I am searching for the pressure that brings the volume per atom of Zr2TiPb3O9 (Cmmm) to 13.368 Å³, within 0.040 Å³. Each run is a PBEsol calculation in VASP. My runs have to be done at one of 0, 3, 6 and 12 GPa.

Run 1 at 0 GPa: 13.582 Å³.

The current value is too high, and pressure lowers the volume per atom. That points me to 3 GPa, which came out at 13.342 Å³.

This is within tolerance, so the search ends after two runs.

For exactly 13.368 Å³, interpolation between runs gives a setting of about 2.68 GPa.